# On the pressure required for a target band gap in Cs2TeCl6 (Fm-3m)

This section determines the pressure at which the band gap of Cs2TeCl6 (Fm-3m) reaches 3.067 eV, within 0.020 eV. The answer is obtained from r2SCANh calculations in VASP 6.6.1. Before these calculations, all structures were relaxed with PBEsol. The available runs are restricted to the settings 0, 1, 2 and 3 GPa.

The search starts at 2 GPa, where the result is 3.171 eV.
The value is too high, but one run alone does not indicate the direction of change, so a second run follows at 1 GPa, giving 3.282 eV.
The last two results, joined by a straight line, reach the target at roughly 2.9 GPa. At 3 GPa, the nearest available setting, the result is 3.078 eV.
With this result the target of 3.067 eV is met within the tolerance, and the search ends.